The question was at which pressure the mean nearest-neighbour distance of WMoS4 (P-6m2) would come to 2.380 Å, with a tolerance of 0.001 Å. Calculations with PET-OMAD-S+D3(BJ) in UPET were used to answer it. The available settings were 0, 1.5, 3 and 6 GPa, and no runs were made at other values.

The first run, at 6 GPa, gave 2.366 Å.

So far the value had been too low. It is established that pressure usually brings the atoms closer together, so 3 GPa was chosen for the next run, and it gave 2.375 Å.

A straight line through the last two runs reached the target at about 1.3 GPa. The nearest available setting was 1.5 GPa, which gave 2.379 Å.

The value fell within the tolerance around the target of 2.380 Å, which ended the search.